For Si13Ge (Cm), the pressure yielding a lattice parameter a of 16.8899 Å to within 0.0050 Å is sought. PET-OMat-S calculations with UPET are used for this purpose. The search was confined to the discrete settings 0, 0.5, 1 and 1.5 GPa.

The first run, at 1.5 GPa, gives 16.7910 Å. The value obtained so far was too low. Since pressure usually shortens the lattice parameters, the search was moved to 0.5 GPa, where 16.8542 Å was obtained. The target is estimated at roughly -0.06 GPa by a straight line through the last two points. The calculation is performed at the nearest available setting, 0 GPa, giving 16.8872 Å. The tolerance is therefore satisfied, and the search was completed after three runs.

All runs described above are listed in the table below in the order in which they were performed.

| pressure (GPa) | a (Å) |
|---|---|
| 1.5 | 16.7910 |
| 0.5 | 16.8542 |
| 0 | 16.8872 |